The search covers 10 crystals that contain tantalum and looks for a density of 11.1 g/cm³ within 0.3 g/cm³. Each candidate is calculated in turn with RPBE in SIESTA 5.4.2. Each candidate is listed with its known mean atomic mass:

```
candidate                 mean atomic mass (u)
LiTaO3 (R-3)                              47.2
TaAl3 (I4/mmm)                            65.5
KTaO3 (cubic perovskite)                  53.6
ScTaO4 (P2/c)                             48.3
TaCoIrRu (Pmmm)                          133.3
Ta2NbVO10 (Pm)                            47.6
TaCo2Rh (P4/mmm)                         100.4
Ta3AlSi2C5 (Cm)                           62.4
TaNbCu2O6 (R3)                            49.7
K2TaNbO6 (R3m)                            44.8
```

The choice is guided by earlier results for crystals that contain tantalum: a higher mean atomic mass there mostly comes with a higher density. LiTaO3 comes first and gives 6.6 g/cm³. To raise the result, TaCo2Rh is tried, with a higher mean atomic mass of 100.4 u. It gives 12.6 g/cm³. Next, with a lower mean atomic mass: TaAl3 (65.5 u), giving 6.8 g/cm³. The search ended without a match. Based on the results so far and the search rule, the wanted crystal should have a mean atomic mass between 65.5 u and 100.4 u, but no untried candidate falls in that range. The closest result was that of TaCo2Rh, at 12.6 g/cm³.